This section looks at the density of TaAgO3 (cubic perovskite). We look for the biaxial strain in the (001) plane where it equals 9.15 g/cm³, within 0.02 g/cm³. All runs use PBEsol in GPAW. Only the following settings are possible for the runs: -3, -2, -1 and 0 %.

We start at 0 %. The result is 9.02 g/cm³. It is known that stretching a crystal usually lowers its density. The current value is too low, so the next setting was -2 %. This run gave 9.30 g/cm³. A straight line through the last two runs reaches the target at about -0.9 %. The nearest setting we can use is -1 %. It gives 9.16 g/cm³. So the target of 9.15 g/cm³ is met within the tolerance. It took three runs.